TaN (P6/mmm) and isotropic strain: a step-by-step search for a wanted volume per atom

Suppose we want the volume per atom of TaN (P6/mmm) to be 11.69 Å³, within 0.05 Å³. At which isotropic strain does this happen? We find out through calculations with PBEsol, run in the unnamed plane-wave code. Only -0.36, 0, +0.47, +1.03 and +2.33 % are available as settings for the runs, and any answer must be chosen from among them.

At 0 %, the starting point of the search, the result is 11.35 Å³. Because the current value is too low, we need to push it the other way. Here a basic physical fact helps: a stretched lattice has more volume per atom. Following it, we choose +0.47 % and obtain 11.51 Å³. The last two runs define a straight line that crosses the target at around +1.00 %. At +1.03 %, the closest setting to that, the result is 11.70 Å³. The result lies within the tolerance, which means the search is finished. Reaching 11.69 Å³ took three runs.